## Pressure as a means of setting the minimum direct gap of BaSr2Hf4PbO12 (I4/mmm)

We determine the pressure at which the minimum direct gap of BaSr2Hf4PbO12 (I4/mmm) reaches 4.157 eV to within 0.020 eV, using SCAN calculations in VASP. The geometries used here were obtained from earlier relaxations with PBE. The search is restricted to the discrete settings 0, 5, 10 and 15 GPa.

The first calculation, at 0 GPa, gives 3.930 eV. Because the first run, performed at the limiting setting, fell short of the target, the search is confined to one side, and 5 GPa is evaluated next, yielding 4.045 eV. A linear estimate from the two latest runs gives approximately 9.9 GPa. Running at the nearest available setting, 10 GPa, yields 4.146 eV. As this matches 4.157 eV within the tolerance, the procedure is complete after three runs.

The table below collects every run reported here, in the sequence in which it was performed.

| pressure (GPa) | minimum direct gap (eV) |
|---|---|
| 0 | 3.930 |
| 5 | 4.045 |
| 10 | 4.146 |